## A search over the biaxial strain in the (11-20) plane for the in-plane stress of Zn3SeS2 (P3m1)

The in-plane stress of Zn3SeS2 (P3m1) depends on the biaxial strain in the (11-20) plane, and the task is to find the setting at which it equals −1.7 GPa within 0.3 GPa. All calculations use PBE in Quantum ESPRESSO 7.5. It should be kept in mind that the runs are restricted to the settings -2.4, -1.2, +1.2 and +2.4 %.

Starting at +2.4 %, the calculation returns 2.9 GPa. More stretching needs more tensile stress, as is known from physics. With the current value too high, this fixes the side on which the next setting lies, and −1.2 % was therefore run. Its result was −1.5 GPa. This result lies close enough to the target, so no further runs are needed.